We looked for the biaxial strain in the (0001) plane that brings the maximum zone-centre phonon frequency without LO shift of LaCl3 (P6_3/m) to 257.3 cm⁻¹, with a tolerance of 0.4 cm⁻¹, using PBEsol in VASP 6.6.1. The runs were limited to -2.4, -1.6, -0.8 and 0 %, so no other settings were available to us.

The run at 0 % comes out at 251.7 cm⁻¹. The value from the first run, at the extreme setting, was too low. With only one direction left to go, we moved on to -1.6 %. This run gave 257.5 cm⁻¹. We stopped here, since this result is within the tolerance. In total the search took two runs.